# The share of S replaced by Te that gives WS2 (P6_3/mmc) a chosen density

For WS2 (P6_3/mmc), the density depends on share of S replaced by Te. The aim is a value of 8.54 g/cm³, within 0.06 g/cm³. The calculations are done with rVV10 in VASP 6.6.1. The settings at which a calculation may be performed are restricted to 0, 37.5, 62.5, 75 and 100 %.

At 37.5 %, the first run yields 8.14 g/cm³. This is too low. One run does not show which way to go. So the second run is at 0 %. It gives 7.37 g/cm³. The last two runs give a straight line. That line hits the target at roughly 57 %. So the next run is at 62.5 %. It yields 8.54 g/cm³. The value is close enough to the target. No further runs are needed.